HSE06@PBE calculations in GPAW, one candidate at a time, are used to find which of 11 films that contain gallium reaches an ionisation energy of 5.400 eV within 0.050 eV. Structures were relaxed beforehand with PBE.

Each candidate's band gap, taken from earlier calculations, is listed in the table.

| candidate | crystal structure | film | band gap (eV) |
|---|---|---|---|
| AlGa4P5(100) | Imm2 | 7.8 Å | 2.0 |
| GaAl3N4(11-20) | P3m1 | 4.7 Å | 2.9 |
| AlGaTlP3(010) | Imm2 | 6.0 Å | 1.0 |
| Ga2InN3(100) | Cmc2_1 | 5.0 Å | 2.1 |
| Ga3InN4(010) | Cm | 5.0 Å | 1.8 |
| Al2GaP2N(100) | I-4m2 | 5.5 Å | 0.9 |
| GaAlAs2(100) | P-4m2 | 14.3 Å | 1.5 |
| Ga2CS(11-20) | R3m | 3.5 Å | 2.3 |
| AlGa2N3(010) | Imm2 | 19.1 Å | 3.3 |
| Al4GaP5(100) | I-4 | 8.7 Å | 1.3 |
| AlGa3AsP3(010) | Cm | 5.9 Å | 1.1 |

Earlier results for films that contain gallium show that a larger band gap mostly goes with a higher ionisation energy, which guides the choice. For GaAl3N4(11-20), the first candidate, the ionisation energy is 6.270 eV. Too high. A smaller band gap is needed, so GaAlAs2(100) (band gap 1.5 eV) is calculated, giving 5.484 eV. Linear estimation suggests a band gap of about 1.4 eV. Among those left, Al4GaP5(100) (1.3 eV) is closest, with a result of 5.978 eV. The step to Al4GaP5(100) went the wrong way, showing that the band gap is not all that counts. We continue. To lower the result, the next candidate has a smaller band gap: Al2GaP2N(100) at 0.9 eV, yielding 5.371 eV. This crystal meets the target of 5.400 eV, ending the search after four runs.